### Dependence of the density of TaVC2 (R-3m) on strain along [0001] under uniaxial stress

This search addresses the strain along [0001] under uniaxial stress at which TaVC2 (R-3m) attains a density of 10.60 g/cm³ (tolerance 0.01 g/cm³), using GPAW 26.7.0 at the PBEsol level. The search was confined to the discrete settings 0, +0.75, +1.5 and +2.25 %.

A value of 10.68 g/cm³ results from the initial calculation at 0 %.

Because stretching a crystal usually lowers its density and the current value was too high, +1.5 % was chosen for the next run, giving 10.60 g/cm³. The tolerance is therefore satisfied, and the search was completed after two runs.